### Searching crystals that contain carbon for a given transverse speed of sound

Here we look for a crystal among 10 crystals that contain carbon with a transverse speed of sound of 3.3 km/s, within 0.1 km/s, calculating the transverse speed of sound with PET-OMAD-S in UPET candidate by candidate. The mean atomic mass of each candidate is already known and listed below.

```json
[
  {"candidate": "Hf2NbC2N", "structure": "I4mm", "mean atomic mass (u)": 81},
  {"candidate": "HfTa2Nb2C5", "structure": "Imm2", "mean atomic mass (u)": 79},
  {"candidate": "Ti2MoCN2", "structure": "I4/mmm", "mean atomic mass (u)": 39},
  {"candidate": "Si4GeSnC4", "structure": "Cm", "mean atomic mass (u)": 35},
  {"candidate": "TiTa3C4", "structure": "Pm-3m", "mean atomic mass (u)": 80},
  {"candidate": "TaInC2", "structure": "P6_3mc", "mean atomic mass (u)": 80},
  {"candidate": "ZrTa3C4", "structure": "C2/m", "mean atomic mass (u)": 85},
  {"candidate": "Ta3VW2C6", "structure": "P-6", "mean atomic mass (u)": 86},
  {"candidate": "Zr3CN2", "structure": "C2/m", "mean atomic mass (u)": 52},
  {"candidate": "Ta3W3C5", "structure": "Cm", "mean atomic mass (u)": 105}
]
```

For crystals that contain carbon, earlier results point to a simple pattern: the mean atomic mass and the transverse speed of sound tend to move in opposite directions. A higher mean atomic mass mostly means a lower transverse speed of sound, and the choice follows from that.

The first crystal calculated is Zr3CN2. Its transverse speed of sound is 4.5 km/s. That is too high, so the next candidate has a higher mean atomic mass: ZrTa3C4, with 85 u. It gives 3.5 km/s. A linear estimate based on the last two results gives a mean atomic mass of about 92 u. Since Ta3VW2C6 is nearest among those left, at 86 u, it is calculated next and gives 3.3 km/s. That matches 3.3 km/s within the tolerance, so this crystal is the one sought, found after three runs.